This search covers 9 crystals that contain silicon. It looks for a maximum zone-centre phonon frequency without LO shift of 624.06 cm⁻¹, within 20.00 cm⁻¹. Each run is a PBEsol calculation in the unnamed code for a single candidate.

The following table gives the mean nearest-neighbour distance of the candidates. These values come from earlier calculations.

| candidate | structure | mean nearest-neighbour distance (Å) |
|---|---|---|
| Si7Sn5 | P3m1 | 2.5083 |
| Si3Sn2 | Cm | 2.4636 |
| HfTaSi | Ima2 | 2.6381 |
| CaLa2SiO6 | R-3 | 1.9675 |
| ZrHfSiGe | P4/mmm | 2.6766 |
| MgSiO3 | Cmcm | 1.8486 |
| Hf2SiGeS2 | P-4m2 | 2.5979 |
| Ru4Si3C | R3 | 2.1914 |
| WMoSi2C4 | P3m1 | 1.9167 |

Among crystals that contain silicon, a larger mean nearest-neighbour distance mostly goes with a lower maximum zone-centre phonon frequency without LO shift. Earlier results show this. The search uses it as a guide.

1. The first calculation is for ZrHfSiGe. The result is 349.39 cm⁻¹.
2. The result falls short. The search moves to a smaller mean nearest-neighbour distance. The candidate is Ru4Si3C, at 2.1914 Å. The result is 562.04 cm⁻¹.
3. The last two results define a straight line. It reaches the target near a mean nearest-neighbour distance of 2.0499 Å. CaLa2SiO6 is the nearest candidate left, at 1.9675 Å. It gives 719.07 cm⁻¹.

Outcome: no crystal found. Range expected for the mean nearest-neighbour distance: 1.9675 Å to 2.1914 Å. This range follows from the results so far and the search rule. No untried candidate lies within it. Closest result: 562.04 cm⁻¹, obtained for Ru4Si3C. Runs made in total: three runs.